For ZnGe4S5 (I4/mmm), the pressure giving a lattice parameter c of 26.209 Å within 0.030 Å is located by calculations with PBEsol in Quantum ESPRESSO 7.5. Calculations are available only at the following settings: 0, 2, 4 and 6 GPa.

The search starts at 6 GPa, with a result of 25.579 Å. It is known that pressure usually shortens the lattice parameters. As the value was too low, the search moved to 2 GPa, and the result was 25.970 Å. The linear estimate from the last two runs is about -0.4 GPa. The run is made at 0 GPa, the nearest available setting, and gives 26.221 Å. This lies within the tolerance of the target value, and the search ends here.

The table below lists all runs described above, in the order in which they were made.

```
pressure (GPa)   c (Å)
6               25.579
2               25.970
0               26.221
```